For FeNi3 (R-3m), we look for the pressure at which the lattice parameter c comes to 23.7243 Å, allowing a deviation of 0.0100 Å. Each run uses EAM in LAMMPS 22 Jul 2025. Calculations are available only at the following settings: 0, 3, 6, 9 and 12 GPa.

At 12 GPa, the first result is 23.6794 Å. So far the result is too low. We know that pressure usually shortens the lattice parameters. Following that, the next run uses 6 GPa and yields 23.7849 Å.

From a linear estimate based on the last two results, the target lies near 9.4 GPa. At 9 GPa, the closest setting, the result is 23.7305 Å. We have reached the target of 23.7243 Å within the tolerance, so we stop.